Finding the pressure at which CsInO2 (P6_3/mmc) has the desired density

For CsInO2 (P6_3/mmc), the pressure is sought at which the density equals 7.61 g/cm³ to within 0.05 g/cm³. The calculations use LDA in GPAW 26.7.0. Runs may be made at 0, 4, 8 and 16 GPa. No other settings are possible.

A first run is made at 0 GPa. It gives 7.22 g/cm³. The value obtained is too low. Physically, pressure raises the density. The search accordingly proceeds to 8 GPa, with a result of 7.71 g/cm³. With the target between the values at 0 GPa and 8 GPa, the next setting is 4 GPa. It yields 7.48 g/cm³. Since 4 GPa and 8 GPa are neighbours among the available settings and bracket the target of 7.61 g/cm³ without either meeting the tolerance, no suitable setting exists. The better of the pair is 8 GPa, which gives 7.71 g/cm³. A linear fit between the two results puts the crossing at about 6.3 GPa.